Search over the biaxial strain in the (0001) plane for MgCdSiGeO6 (R3), target density 5.412 g/cm³, tolerance 0.020 g/cm³. Method PET-MAD-S 1.6, program UPET 0.3.1. Runs can be set up at -3, -1.5, 0, +1.5 and +3 %. Intermediate settings are not possible.

At 0 % the first run gives 5.522 g/cm³. With the value too high, +1.5 % is taken next, since stretching a crystal usually lowers its density. Obtained: 5.409 g/cm³. That meets the target 5.412 g/cm³ within tolerance. Search stopped after two runs.